I wanted to find the pressure at which the volume per atom of MgVAsO6 (Cm) reaches 10.3 Å³, within 0.1 Å³, using r2SCAN calculations in VASP 6.6.1. In this setup, runs are possible only at 0, 1.5, 3 and 4.5 GPa.

I began with a run at 3 GPa, which gave 10.6 Å³. The value so far is too high. Since pressure lowers the volume per atom, I moved to 4.5 GPa, which gave 10.3 Å³. The result lies within the tolerance of the target, so no further runs are needed.